This section records a search among 8 crystals of space group Pm for one with a maximum zone-centre phonon frequency without LO shift of 336.9 cm⁻¹, with a tolerance of 20.0 cm⁻¹. Candidates are calculated one after another with PBEsol using the unnamed plane-wave code.

Earlier calculations provide the volume per atom of every candidate, as listed in the following table.

```json
[
  {"candidate": "GeSn2N4", "volume per atom (Å³)": 14.848},
  {"candidate": "Zn4SeS3", "volume per atom (Å³)": 19.973},
  {"candidate": "ZrTi2Pb3O9", "volume per atom (Å³)": 13.205},
  {"candidate": "Ba4ClF7", "volume per atom (Å³)": 20.191},
  {"candidate": "PdPt3TeSe3", "volume per atom (Å³)": 22.470},
  {"candidate": "PdPt3TeS3", "volume per atom (Å³)": 20.132},
  {"candidate": "Si3C", "volume per atom (Å³)": 14.690},
  {"candidate": "PdPt3TeO3", "volume per atom (Å³)": 15.469}
]
```

In earlier results for crystals of space group Pm, a lower maximum zone-centre phonon frequency without LO shift was mostly found where the volume per atom was larger. This relation, limited to crystals of space group Pm, is used to select candidates.

First, PdPt3TeSe3 is calculated, giving a maximum zone-centre phonon frequency without LO shift of 267.0 cm⁻¹.

The result is below the target, which points to a crystal with a smaller volume per atom. Ba4ClF7, whose volume per atom is 20.191 Å³, gives 334.2 cm⁻¹.

This is the crystal sought, as its value is close enough to 336.9 cm⁻¹.